## A search over biaxial strain in the (0001) plane for a target density of Al3In2As5 (R3m)

At which biaxial strain in the (0001) plane does Al3In2As5 (R3m) have a density of 4.673 g/cm³, within 0.007 g/cm³? We answer this question with GFN1-xTB calculations in tblite. Our runs are limited to the settings 0, +1, +2 and +3 %.

At 0 %, our first run yields 4.815 g/cm³.

The current value is too high, and stretching a crystal usually lowers its density. The next setting is therefore +1 %. It returns 4.763 g/cm³.

From a linear estimate based on the last two runs, we expect the target near +2.7 %. We run at +3 %, the closest available setting, and obtain 4.673 g/cm³.

Since the value is within the tolerance, the search ends.